**Locating the pressure at which SnO2 (rutile) attains a target band gap**

Using the unnamed code at the LDA level, we search for the pressure at which SnO2 (rutile) attains a band gap of 1.26 eV, to within 0.02 eV. No settings other than -2, -1, 0, 0.9, 2.1, 4.5, 9, 15, 22.5 and 30 GPa were included in the calculations.

An initial run at 0 GPa yields 1.16 eV. This falls short of the target, and a single run does not indicate the direction of change, so a second run is performed at 9 GPa, giving 1.61 eV.

A linear estimate from the two latest runs gives approximately 2.00 GPa. Running at the nearest available setting, 2.1 GPa, yields 1.27 eV. The result agrees with 1.26 eV to within the tolerance, so the search ends here, after three runs in total.